We search for the biaxial strain in the (100) plane that brings the mean nearest-neighbour distance of Si2GeN4 (Pm) to 1.755 Å. The tolerance is 0.001 Å. All runs use PET-OMAD-S in UPET 0.3.1. Calculations can be done for -1.2, 0, +1.2 and +2.4 % and for no other setting.

First run: at +1.2 %, the value is 1.761 Å. So far the result is too high. Since stretching a crystal usually moves its atoms apart, the next run uses 0 %. The result is 1.755 Å. The result lies within the tolerance. No further runs are needed.